Finding a suitable volume per atom among crystals of four elements

This page records a search among 12 crystals of four elements for a volume per atom of 32.53 Å³ (tolerance 0.90 Å³). Each candidate was calculated individually with r2SCAN+D3(BJ) as implemented in the unnamed plane-wave code. Each candidate is listed below together with its known mean atomic mass.

| candidate | structure | mean atomic mass (u) |
|---|---|---|
| Mg2AsPSe6 | R3 | 63 |
| ScBiTe2S | R3m | 108 |
| ZnCd3Te2Se2 | Cmm2 | 102 |
| In2CdSiO6 | P-6m2 | 47 |
| Bi2Sb2Te5Se | Pm | 138 |
| Cs4CdAsP | R3m | 107 |
| Zn2SiSnO6 | R3 | 37 |
| HfTiV2Si8 | Cm | 46 |
| GaInCuO4 | R3m | 45 |
| Sc3Ga2InN6 | R3 | 39 |
| Zr2TeSe2S | P3m1 | 83 |
| Zn2GeSnN4 | Pc | 47 |

Earlier results for crystals of four elements show that those with a higher mean atomic mass mostly have a larger volume per atom. This tendency guides the choice of the next candidate. The value obtained for ScBiTe2S, the starting candidate, is 29.13 Å³. The value lies below the target. Bi2Sb2Te5Se, whose mean atomic mass is higher at 138 u, is therefore calculated next and gives 32.93 Å³. This crystal meets the target within the tolerance and is the one sought.